The target is a volume per atom of 15.46 Å³ for Mo (bcc), with a tolerance of 0.02 Å³. The setting varied is the pressure. Each run uses MEAM in LAMMPS 22 Jul 2025. Calculations are available only at 0, 1.5, 3 and 4.5 GPa.

At 0 GPa, the first run gives 15.58 Å³. A result that is too high calls for a change of setting. The change is chosen because pressure lowers the volume per atom. 3 GPa is taken next. It yields 15.41 Å³. A linear estimate from the last two runs puts the target near 2.1 GPa. The closest setting that can be used is 1.5 GPa. The run there gives 15.49 Å³. Between 1.5 GPa and 3 GPa there is no further setting. Their results enclose the target of 15.46 Å³. Neither lies within the tolerance. 1.5 GPa is closest, with 15.49 Å³. The target would be reached at about 2.1 GPa on a straight line.